For LaTaSe4 (Cmc2_1), the band gap depends on the pressure. Using r2SCAN in VASP, we search for the pressure that gives 0.28 eV, within 0.01 eV. Consider only 0, 0.5, 1 and 1.5 GPa, since runs at any other setting are not possible here.

The first run, at 0 GPa, gives 0.35 eV. At the outermost setting the value is too high. The remaining candidates all lie on one side, and the next is 1 GPa. This run gives 0.24 eV. A linear estimate based on the last two runs gives about 0.64 GPa. At 0.5 GPa, the nearest available setting, the result is 0.29 eV. This lies within the tolerance, and the search ends.

All runs are tabulated below in the order performed.

```
pressure (GPa)  band gap (eV)
0                        0.35
1                        0.24
0.5                      0.29
```